# Finding a crystal with a wanted longitudinal speed of sound among crystals that contain selenium

A longitudinal speed of sound of 5.143 km/s, within 0.070 km/s, is wanted from one of 15 crystals that contain selenium. Calculations with Stillinger-Weber in LAMMPS test the candidates one after another. We already know the mean nearest-neighbour distances from earlier calculations. They are:

```
candidate    structure  mean nearest-neighbour distance (Å)
Zn5Te4Se            Cm                                2.570
ZnSe               R3m                                2.455
HgCdSe2         Pmn2_1                                2.623
Zn2CdSe3          P3m1                                2.476
Zn4Te2SeS        P-42m                                2.467
CdHg3TeSeS2       Amm2                                2.584
Cd2Hg3Te4Se         C2                                2.717
Cd4TeSeS2        I-42m                                2.592
ZnCdSeS           Pmm2                                2.446
Zn5TeSe2S2       I-4m2                                2.435
ZnHg3TeSe2S       Amm2                                2.555
Zn3Cd3SeS5        P3m1                                2.399
Zn4Hg4Se3S5         Cm                                2.421
Zn3Cd5SeS7         R3m                                2.432
Cd8TeSe3S4        P3m1                                2.566
```

A guide for crystals that contain selenium: when the mean nearest-neighbour distance is larger, the longitudinal speed of sound is mostly lower. Earlier results show this.

Cd4TeSeS2 is tried first. Its longitudinal speed of sound is 4.216 km/s. The value is too low. Next comes Zn4Te2SeS, whose mean nearest-neighbour distance is smaller, at 2.467 Å. It gives 4.907 km/s. The last two results, joined by a straight line, point to a mean nearest-neighbour distance of about 2.424 Å. Nearest among the remaining crystals is Zn4Hg4Se3S5, with 2.421 Å. Its result is 4.000 km/s. With Zn4Hg4Se3S5, the value moved away from the target. So the mean nearest-neighbour distance does not settle the result by itself. We keep searching. Since the value is too low, the next candidate has a smaller mean nearest-neighbour distance. That is Zn3Cd3SeS5, with 2.399 Å. Its result is 5.141 km/s. So this crystal is the one. The search took four runs.